Task: find the pressure at which the density of CaCuSO (Pmmm) reaches 3.998 g/cm³, within 0.040 g/cm³. Each run calculates the density with PBE in VASP. Only the settings 0, 5, 10, 15 and 20 GPa are available for runs.

The first run, at 10 GPa, gives 4.231 g/cm³.

So far the value is too high. Given that pressure raises the density, 5 GPa is run next and produces 4.012 g/cm³. This meets the target 3.998 g/cm³ within the tolerance. The search ends here, after two runs.